Pressure and the volume per atom of Rh (fcc)

Calculations with PET-OMAD-S in UPET show at which pressure the volume per atom of Rh (fcc) comes to 12.958 Å³, within 0.030 Å³. The calculations can be done at 0, 3, 6 and 12 GPa only.

We start at 0 GPa. The result is 13.478 Å³. The value so far is too high. It is known that pressure lowers the volume per atom. The next run therefore used 3 GPa and gave 13.317 Å³.

The last two runs define a straight line. It meets the target near 9.7 GPa. The nearest setting we can use is 12 GPa, which gives 12.966 Å³. The result lies within the tolerance. No further runs are needed.